I wanted to find which of 12 crystals of space group Imm2 has a mean nearest-neighbour distance of 1.79 Å, within 0.03 Å, calculating the mean nearest-neighbour distance for one candidate at a time with SevenNet-l3i5+D3(BJ) in SevenNet 0.13.0. The candidates and their known mean atomic mass are as follows.

```
candidate    mean atomic mass (u)
Al2GaAs3                    58.08
Al2GaBi3                   125.10
BaSrZr2O6                   50.34
Al2GaP3                     36.10
GaIn2N3                     56.90
BaTi2SnO6                   44.78
AlIn6Sb3As4                 98.63
ScAlInN3                    38.13
HfSi2GeO8                   36.27
ZrSi2GeO8                   29.00
MgZn2O3                     33.84
Al2GaSb3                    81.49
```

Earlier results for crystals of space group Imm2 link the two properties: a higher mean atomic mass mostly means a larger mean nearest-neighbour distance. I pick the candidate accordingly. Starting candidate: MgZn2O3, result 1.98 Å. The result is above the target. Next came ZrSi2GeO8, with a lower mean atomic mass of 29.00 u, which gave 1.81 Å. This is the crystal the search was meant to find, and no further candidates need checking.